We looked for the biaxial strain in the (001) plane at which the minimum direct gap of AlSb (zinc blende) comes to 2.00 eV, give or take 0.02 eV. All runs were done with G0W0@PBE in ABINIT. Before these calculations, all structures had been relaxed with r2SCAN. We only have calculations at 0, +1, +2 and +3 %, so those are the settings to choose from.

We start at 0 %, which gives 2.16 eV. An extreme setting was tried first. The value there is too high. Only one direction is left open. Setting +2 % is run next. It yields 1.85 eV. Drawing a straight line through the last two results puts the target near +1.0 %. The nearest setting we can use is +1 %, with a result of 2.00 eV. That is within the tolerance, so the search stops here.

For reference, this is the full set of runs, in the order in which we made them.

<table>
<tr><th>strain (%)</th><th>minimum direct gap (eV)</th></tr>
<tr><td>0</td><td>2.16</td></tr>
<tr><td>2</td><td>1.85</td></tr>
<tr><td>1</td><td>2.00</td></tr>
</table>